Using MACE-MPA-0 in MACE 0.3.16, calculate the transverse speed of sound of 14 crystals of two elements one by one until one comes to 2.92 km/s within 0.08 km/s. Each candidate's mean atomic mass, known beforehand, is listed below.

```
candidate  structure  mean atomic mass (u)
SmGd       NiAs type                 153.8
Mn2Si5        P4/mmm                  35.8
NbMo        I4_1/amd                  94.4
Bi5Sb3           R3m                 176.3
HgO         wurtzite                 108.3
Y2O3          P2_1/m                  45.2
MgS2            C2/m                  29.5
Ni5Si3          Cmmm                  47.2
CoTc3           Imm2                  87.5
NaC         I4_1/acd                  17.5
Co7Si4         P-6m2                  47.7
LiPd       CsCl type                  56.7
Ge5Pb           P3m1                  95.1
NiCu          P4/mmm                  61.1
```

For crystals of two elements, a higher mean atomic mass has mostly gone with a lower transverse speed of sound in earlier results. This guides the choice here. For HgO, taken first, the calculated transverse speed of sound is 0.85 km/s. Too low, so next a crystal with a lower mean atomic mass: NaC (mean atomic mass 17.5 u), which gives 2.96 km/s. This crystal meets the target of 2.92 km/s. Search ended after two runs.